At what share of I replaced by Te does the lattice parameter a of La2GeI2 (R-3m) reach 4.4562 Å within 0.0020 Å? Runs with rev-vdW-DF2 in VASP settle this. Calculations are available only at 0, 7.14, 12.5 and 25 %, so the answer must be chosen from these settings.

Starting at 7.14 % gives 4.4442 Å.

The result lies below the target, but one run cannot tell which way the setting should move. A run at 0 % gives 4.4551 Å. This agrees with the target of 4.4562 Å within the tolerance, so the search ends after two runs.